Which of 10 crystals that contain germanium reaches a Young's modulus of 167.8 GPa, to within 7.0 GPa? Candidates are calculated in turn with LDA in GPAW. Earlier calculations provide the volume per atom of all candidates, as summarized below.

| candidate | structure | volume per atom (Å³) |
|---|---|---|
| Ge7C | P-43m | 19.265 |
| SrGeO3 | cubic perovskite | 10.762 |
| SiGe | zinc blende | 20.946 |
| TiTaGe2 | Amm2 | 15.729 |
| Mg2SiGeO6 | R3 | 9.076 |
| GeS | rock salt | 18.467 |
| GeSe | rock salt | 20.888 |
| Si2Ge3Sn | I-4m2 | 22.973 |
| GeTe | rock salt | 24.960 |
| NbGe | rock salt | 17.137 |

The choice is guided by earlier results for crystals that contain germanium: in these, a larger volume per atom mostly comes with a lower Young's modulus.

The search opens with SiGe, at 143.1 GPa. The value is too low, which points to a smaller volume per atom. The next candidate, GeS at 18.467 Å³, gives 136.3 GPa. The step to GeS led away from the target, against the rule of thumb, so the volume per atom cannot be the whole story. The search carries on. The next candidate, NbGe, has a smaller volume per atom of 17.137 Å³, chosen because the last result was too low. Its result is 163.7 GPa. With this result the crystal sought is found, and no further candidates are examined.